Which of 15 crystals of four elements reaches an effective electron mass of 0.225 mₑ, within 0.030 mₑ? We compute candidates one by one using PBEsol in the unnamed plane-wave code.

The band gaps of the candidates come from earlier calculations and are listed below.

```
candidate,structure,band gap (eV)
Cu2HIO,Pnma,0.55
GaIn2AsP2,Cc,0.49
HfTi2Pb3O9,P4/mmm,1.60
CuCNO,P6_3mc,1.35
ZnAg2SiSe4,I-4,0.78
ScAl2InO6,Cm,3.22
BaSrTi2O6,Fm-3m,1.83
Ba3HfTi2O9,Cmmm,2.14
ZrTi2Pb3O9,P4/mmm,1.61
SrZrAl2O6,I-42m,2.85
Lu3Ga4InO12,R3,2.55
ZnCd3Te2Se2,Cmm2,0.48
Zn4SiSnO8,F-43m,1.34
Al2GaB5N8,Pm,3.92
LaY2AlO6,P3m1,3.19
```

Earlier results for crystals of four elements show that those with a larger band gap mostly have a larger effective electron mass. This guides the choice of candidates.

Starting candidate Al2GaB5N8. Result: 0.520 mₑ. Since the value is too high, we try SrZrAl2O6, which has a smaller band gap (2.85 eV). Result: 1.278 mₑ. Against expectation, SrZrAl2O6 takes us further from the target. Clearly the band gap is not the only factor. We carry on. Since the value is too high, we try GaIn2AsP2, which has a smaller band gap (0.49 eV). Result: 0.039 mₑ. Linear estimate: a band gap of about 0.84 eV. Nearest remaining candidate: ZnAg2SiSe4 (0.78 eV). Result: 0.093 mₑ. From the last two results, a straight line places the target at a band gap of about 1.49 eV. HfTi2Pb3O9, with 1.60 eV, lies closest and yields 0.711 mₑ. The linear estimate from the last two results points to a band gap near 0.96 eV. The closest remaining candidate is Zn4SiSnO8, at 1.34 eV. Result: 0.239 mₑ. This crystal fits 0.225 mₑ, so the search closes after six runs.